**H5C5N3O (P-1): setting the change in volume per atom by pressure**

The goal is the pressure at which H5C5N3O (P-1) has a change in volume per atom of -12.82 %, to within 1.00 %. Runs use r2SCAN+D3(BJ) in the unnamed code. The calculations can be run at 2, 4, 6 and 8 GPa and at no other settings.

Starting at 6 GPa, the result is -18.36 %. The result lies below the target. To find the direction, a second run at 2 GPa follows, giving -9.46 %. A straight line through the last two runs reaches the target at about 3.5 GPa. The nearest available setting is 4 GPa, which gives -14.67 %. The closest result is -14.67 % for 4 GPa, which is still outside the tolerance. Its neighbour setting gives a result on the other side of -12.82 %, so the target lies between 2 GPa and 4 GPa. A straight line through both results crosses the target at about 3.3 GPa.

All runs from this page are collected below in the order they were carried out.

```
pressure (GPa)  change in volume (%)
6                             -18.36
2                              -9.46
4                             -14.67
```